The task is to bring the volume per atom of BaSrF4 (P4/mmm) to 18.84 Å³, within 0.03 Å³, by changing the biaxial strain in the (100) plane. Each run is a PBE calculation in Quantum ESPRESSO 7.5. Only a fixed set of settings can be used. These are -1, 0, +1 and +2 %.

Our first calculation is at 0 %. It yields 18.63 Å³. With the value too low, and knowing that stretching a crystal usually gives it more volume, we choose +1 %. This run gives 18.83 Å³. The result lies within the tolerance of the target value. We stop.